A search over strain along [1-100] under uniaxial stress for a chosen volume per atom of SrGa2 (P6/mmm)

The aim was to find the strain along [1-100] under uniaxial stress at which the volume per atom of SrGa2 (P6/mmm) reached 26.17 Å³, within 0.04 Å³. This was done with r2SCAN calculations in VASP. Runs could be performed only at 0, +1.5, +3 and +4.5 %.

A first run was made at +4.5 % and gave 26.41 Å³. Because stretching a crystal usually gives it more volume, and the value obtained so far was too high, the appropriate next setting was +1.5 %. It gave 25.91 Å³. A linear estimate from the last two runs put the target at about +3.1 %, so the next run was made at the nearest available setting, +3 %. It gave 26.16 Å³. This met the target within the tolerance, which concluded the search.